Choice of strain along [001] under uniaxial stress for a required band gap in AlGaO3 (Cm)

For AlGaO3 (Cm), which strain along [001] under uniaxial stress gives a band gap of 3.02 eV within 0.01 eV? Calculations with PBEsol in Quantum ESPRESSO answer this. Runs are possible at -1.5, 0, +1.5 and +3 % only.

The first run is at +1.5 %. It gives 3.07 eV. That is too high. One run does not show which way to go, so a second run is made at 0 %. It gives 3.13 eV. A straight line through the last two runs reaches the target at about +2.7 %. The nearest available setting is +3 %. It gives 3.02 eV. This is within the tolerance. The search ends after three runs.